Finding the pressure that gives ReMoS4 (P2_1/m) the lattice parameter c we want

I searched for the pressure at which the lattice parameter c of ReMoS4 (P2_1/m) is 11.27 Å, give or take 0.04 Å, using rev-vdW-DF2 in CP2K. For the setting itself, the options are limited to 0, 2, 4 and 8 GPa.

Starting at 2 GPa, the calculation gave 11.79 Å.
With the current value too high, and given that pressure usually shortens the lattice parameters, the sensible next step was 8 GPa. It produced 11.28 Å.
This lands close enough to the target of 11.27 Å, and the search ended after two runs.